We search 11 crystals of two elements for one with a refractive index of 2.75 to within 0.05, computing each candidate in turn with PBE+D3(BJ) in VASP 6.6.1.

The table lists the minimum direct gap for every candidate, taken from previous calculations.

\begin{tabular}{lrr}
\hline
candidate & structure & minimum direct gap (eV) \\
\hline
SnF4 & I4/mmm & 3.307 \\
AuI & P4\_2/ncm & 1.658 \\
CsBr & CsCl type & 4.463 \\
BaCl2 & fluorite & 5.583 \\
CdCl2 & fluorite & 2.440 \\
BSb & zinc blende & 2.661 \\
TaF5 & I4/m & 5.038 \\
CsI & CsCl type & 3.967 \\
GeC & zinc blende & 3.366 \\
SnS2 & CdI2 type & 1.738 \\
AuCl & P4\_2/ncm & 1.868 \\
\hline
\end{tabular}

For crystals of two elements, a lower refractive index has mostly been found together with a larger minimum direct gap, and the selection relies on this.

The search begins with BaCl2. Its calculated refractive index is 1.72.

To raise the result, the search moves to a smaller minimum direct gap with SnF4 (3.307 eV), which gives 1.57.

Contrary to the expected trend, SnF4 moves the result away from the target. The minimum direct gap is clearly not the whole story. To raise the result, the search moves to a smaller minimum direct gap with AuI (1.658 eV), which gives 2.76.

The search concludes with this crystal, which matches the target.